**A screen of crystals that contain aluminium for a chosen reflectance at 589 nm**

Target: a reflectance at 589 nm of 22.21 %, within 0.50 %, from a pool of 10 crystals that contain aluminium. Each run covers one candidate, using r2SCAN in VASP. Known values of the minimum direct gap, taken from earlier calculations, are given for all candidates in the table.

```
candidate                  minimum direct gap (eV)
Li2AlGaSe4 (I-4)                              3.15
Al2Te3 (I4_1md)                               2.33
Al3B3SbP2N3 (P31m)                            0.88
LaScAl2O6 (P-3m1)                             4.27
AlCuS2 (R3m)                                  0.24
Al3Ga5C6 (Pm)                                 1.36
TaAlSn2O6 (Fm-3m)                             2.24
La2ScAlO6 (R-3)                               4.95
AlAgSe2 (I-42d)                               1.78
LaAlO3 (cubic perovskite)                     4.14
```

Guiding the search is a trend seen earlier in crystals that contain aluminium, whose members with a larger minimum direct gap mostly show a lower reflectance at 589 nm.

First up is LaScAl2O6: 11.28 %. The value lies below the target. Next is Al3Ga5C6, whose minimum direct gap of 1.36 eV is smaller, and it gives 28.61 %. A linear estimate based on the last two results gives a minimum direct gap of about 2.43 eV. Of the remaining crystals, Al2Te3 is closest at 2.33 eV, and its result is 22.35 %. With this result, the crystal that was looked for is found after three runs.